Goal: a band gap of 9.488 eV (tolerance 0.200 eV) among 13 crystals with the wurtzite structure. Method: mBJ in VASP 6.6.1, one candidate per run. Structural relaxation was done separately, with PBE, before these runs. Below, each candidate is shown with its mean atomic mass, known in advance.

\begin{tabular}{lr}
\hline
candidate & mean atomic mass (u) \\
\hline
BeO & 12.51 \\
AlSb & 74.37 \\
AlAs & 50.95 \\
ZnS & 48.72 \\
PbS & 119.63 \\
CdTe & 120.00 \\
ZnSe & 72.18 \\
InSb & 118.29 \\
MgO & 20.15 \\
AlP & 28.98 \\
HgS & 116.33 \\
GaP & 50.35 \\
MgS & 28.18 \\
\hline
\end{tabular}

To choose among the candidates, I rely on earlier results for crystals with the wurtzite structure, which show that those with a higher mean atomic mass mostly have a smaller band gap.

Starting candidate: AlSb, result 1.480 eV. To bring the value up, I picked BeO, with a lower mean atomic mass (12.51 u), and got 9.380 eV. This is the crystal the search was meant to find, and no further candidates need checking.